Question: which of 9 crystals that contain germanium has a formation energy of 0.52 eV/atom, within 0.06 eV/atom? The formation energy is calculated with PBEsol in VASP 6.6.1, one candidate at a time.

From earlier calculations, the candidates have the following values of mean nearest-neighbour distance.

| candidate | mean nearest-neighbour distance (Å) |
|---|---|
| MnHg2Ge2 (Fmmm) | 2.4768 |
| WGe4SnO8 (P2/m) | 1.9635 |
| Ir4Si3Ge (Pm) | 2.4277 |
| MoGe (WC type) | 2.5579 |
| Zr2SiGeO8 (Pm) | 1.9026 |
| MgCdGe2As4 (I-4) | 2.4869 |
| Si6GeC5 (R3) | 1.9372 |
| Ge4SnPb4C (R3m) | 2.5757 |
| Si4GePb (Imm2) | 2.4335 |

Trend for crystals that contain germanium: larger mean nearest-neighbour distance, mostly higher formation energy. Used to guide the search.

The first candidate is Ir4Si3Ge. Its formation energy is -0.63 eV/atom. Too low. Next is a crystal with a larger mean nearest-neighbour distance, Ge4SnPb4C at 2.5757 Å. Result: 0.56 eV/atom. This crystal meets the target. Done.